The question addressed was which of 9 films with (11-20) faces that contain arsenic would have an electron affinity of 3.86 eV with a tolerance of 0.04 eV. Calculations with PBE+D3 in SIESTA 5.4.2 were performed on one candidate at a time. Structural relaxation had been carried out separately, with PBE, prior to these calculations.

The table below gives the band gap of every candidate, as known from previous calculations.

| candidate | crystal structure | film | band gap (eV) |
|---|---|---|---|
| Al2In3SbAs4(11-20) | R3m | 4.3 Å | 1.704 |
| Ga5As3P2(11-20) | R3m | 6.0 Å | 0.431 |
| Al2AsP(11-20) | R3m | 4.0 Å | 2.148 |
| AlInAs2(11-20) | R3m | 4.2 Å | 1.859 |
| AlGa3Sb2As2(11-20) | P3m1 | 8.4 Å | 1.131 |
| Al5As4P(11-20) | R3m | 4.0 Å | 2.063 |
| Al3As2P(11-20) | P3m1 | 4.0 Å | 2.102 |
| AlIn4As4P(11-20) | R3m | 6.4 Å | 0.619 |
| GaInAsP(11-20) | P3m1 | 6.2 Å | 1.111 |

For films with (11-20) faces that contain arsenic, previous results indicated that the band gap and the electron affinity mostly moved in opposite directions, those with a larger band gap having a smaller electron affinity. This informed the selection.

Starting with GaInAsP(11-20), the calculation gave 4.15 eV.

The value lay above the target, so the search moved to a larger band gap. For Al2In3SbAs4(11-20), with 1.704 eV, the calculation gave 3.47 eV.

Being too low, the result led to the choice of AlGa3Sb2As2(11-20), a crystal with a smaller band gap of 1.131 eV, which yielded 3.73 eV.

After three runs, the search was closed without a result. The rule that guided it, applied to the values already obtained, called for a band gap between 1.111 eV and 1.131 eV. No candidate that remained untried fell within these bounds, and the nearest value found was 3.73 eV, for AlGa3Sb2As2(11-20).